Candidates from a set of 9 films that contain arsenic are calculated one at a time with r2SCAN+D3(BJ) in VASP 6.6.1, until one shows an electron affinity of 4.392 eV within 0.020 eV. Before these calculations, the crystal structures are relaxed with PBEsol.

We collect the band gap of the candidates, taken from earlier calculations, in the following table.

| candidate | crystal structure | film | band gap (eV) |
|---|---|---|---|
| Al3As2P(11-20) | P3m1 | 7.9 Å | 1.50 |
| Ga3AsP2(110) | Cmc2_1 | 11.4 Å | 1.61 |
| BAs(110) | – | 12 Å, As at the surface | 0.40 |
| Cd4AsPCl2(11-20) | – | 9 Å, As at the surface | 1.18 |
| Ga3SbAs2(100) | I-4m2 | 8.2 Å | 0.92 |
| Al6As5P(010) | Cm | 18.0 Å | 1.28 |
| Al2InAsP2(010) | Imm2 | 12.0 Å | 1.07 |
| Al2InSbAs2(010) | Imm2 | 4.2 Å | 1.25 |
| AlGaAsN(11-20) | R3m | 7.1 Å | 0.71 |

We rely on earlier results for films that contain arsenic, in which a larger band gap mostly accompanies a smaller electron affinity, to select among the candidates. Starting with Ga3AsP2(110), we find an electron affinity of 3.850 eV. Being below the target, this points to a crystal with a smaller band gap, and Al2InAsP2(010), at 1.07 eV, yields 4.395 eV. With this result, the search finds the crystal that matches the target of 4.392 eV.